**Finding the strain along [0001] under uniaxial stress that gives MoN (P6_3mc) its wanted density**

The aim is to find the strain along [0001] under uniaxial stress at which MoN (P6_3mc) attains a density of 9.259 g/cm³, to within 0.006 g/cm³. Calculations with PET-OMAD-S in UPET provide the answer. We restrict the runs to 0, +1.2, +2.4 and +3.6 %, and no intermediate settings are computed.

At 0 %, the first calculation yields 9.297 g/cm³. The current result is too high, and stretching a crystal usually lowers its density. The next run therefore uses +2.4 % and yields 9.222 g/cm³. From the last two runs, a linear estimate gives about +1.2 %. The nearest setting we can use is +1.2 %, which yields 9.261 g/cm³. This meets the target of 9.259 g/cm³ within the tolerance, so no further runs are needed.